We have 10 crystals that contain sodium and want one whose minimum direct gap is 3.4 eV, give or take 0.1 eV. We calculate the minimum direct gap for one candidate after another with PBEsol in VASP 6.6.1. Earlier calculations tell us the mean nearest-neighbour distance of all the candidates. Let us write them down.

| candidate | structure | mean nearest-neighbour distance (Å) |
|---|---|---|
| NaPt2S3 | R-3m | 2.44 |
| RbNaH2O2 | Pm | 1.48 |
| NaSbN2 | R-3m | 2.25 |
| NaIn5S8 | F-43m | 2.55 |
| Na2PtF6 | P-3m1 | 2.09 |
| Na6AsPO8 | P23 | 1.89 |
| Na3SbSe4 | I-43m | 2.71 |
| NaC | I4_1/acd | 1.93 |
| NaScTe2 | I4/mcm | 2.97 |
| KNa2As | Heusler | 3.17 |

Earlier results for crystals that contain sodium show that those with a larger mean nearest-neighbour distance mostly have a smaller minimum direct gap. We use that to pick which candidate to try. We try Na3SbSe4 first and find 0.9 eV. That lands too low. We choose Na6AsPO8, which has a smaller mean nearest-neighbour distance of 1.89 Å, and get 3.3 eV. That matches what we want, so this crystal is our answer.